This search asks which of 12 films that contain selenium has an electron affinity of 3.376 eV, within 0.040 eV. We calculate the electron affinity with HSE06@PBE in GPAW, one candidate at a time. Before these calculations, we relax all crystal structures with PBE. Each candidate already has a band gap from earlier calculations. The table collects these values.

<table>
<tr><th>candidate</th><th>crystal structure</th><th>film</th><th>band gap (eV)</th></tr>
<tr><td>Cd2TeSe(110)</td><td>–</td><td>9 Å, Se at the surface</td><td>1.718</td></tr>
<tr><td>MgCd2SeS2(11-20)</td><td>P3m1</td><td>6.3 Å</td><td>2.905</td></tr>
<tr><td>MgCdSe2(11-20)</td><td>P3m1</td><td>8.6 Å</td><td>2.853</td></tr>
<tr><td>Cd5Te3Se2(110)</td><td>–</td><td>12 Å, Se at the surface</td><td>1.574</td></tr>
<tr><td>Cd4Te3Se(010)</td><td>Cm</td><td>4.6 Å</td><td>2.835</td></tr>
<tr><td>Cd3Te2Se(010)</td><td>Imm2</td><td>6.9 Å</td><td>2.158</td></tr>
<tr><td>MgZnSe2(11-20)</td><td>R3m</td><td>6.2 Å</td><td>3.152</td></tr>
<tr><td>Ca3Se2S(11-20)</td><td>P-6m2</td><td>6.1 Å</td><td>2.832</td></tr>
<tr><td>Zn4Te2SeS(010)</td><td>Cm</td><td>10.4 Å</td><td>2.589</td></tr>
<tr><td>ZnIn2Se4(101)</td><td>I-42m</td><td>5.2 Å</td><td>2.159</td></tr>
<tr><td>Ge4Se5S3(100)</td><td>C2</td><td>15.3 Å</td><td>2.266</td></tr>
<tr><td>Zn3TeSeS(010)</td><td>Cm</td><td>8.2 Å</td><td>2.897</td></tr>
</table>

Among films that contain selenium, a larger band gap mostly goes with a smaller electron affinity, according to earlier results. The search uses this to pick candidates. For Cd5Te3Se2(110), the first candidate, the calculation yields 4.258 eV. That is too high, so the next candidate has a larger band gap: Ge4Se5S3(100), at 2.266 eV. It gives 4.093 eV. Too high, so we choose MgCdSe2(11-20), whose band gap is larger at 2.853 eV. Its result is 3.809 eV. Since the value is too high, we move to a larger band gap and calculate MgZnSe2(11-20) (3.152 eV), which yields 3.357 eV. The result falls within the tolerance of the target, so this crystal is the one sought, found after four runs.